The task is to find, among 11 crystals of space group Cm, one with a density of 3.34 g/cm³, within 0.20 g/cm³. Candidates are calculated one after another with PBE+D3(BJ) in Quantum ESPRESSO 7.5.

We already have the mean atomic mass for each crystal, as follows.

```
candidate	mean atomic mass (u)
Bi2Sb2Te3Se3	128.1
Al2BAsN4	24.5
Br2Cl3F3	40.4
GaInSeS	73.9
B2PN	16.7
InSb3Te3Se3	110.0
LiAlBr2Cl2	44.1
BiSbSe3	113.5
ZnSnS2	62.1
HgPBr	103.8
BiSb3Te5S	124.4
```

For crystals of space group Cm, earlier results suggest that the density is mostly higher where the mean atomic mass is higher. We use this as a guide. First, Bi2Sb2Te3Se3 is calculated, with a result of 7.15 g/cm³. The result lies above the target, so we pick Br2Cl3F3, whose mean atomic mass of 40.4 u is lower. Its result is 2.84 g/cm³. From a straight line through the two most recent results, the target corresponds to a mean atomic mass of about 50.6 u. The closest remaining crystal is LiAlBr2Cl2 (44.1 u), with a result of 3.23 g/cm³. This matches the target of 3.34 g/cm³ within the tolerance, so this crystal is the one we were looking for, found after three runs.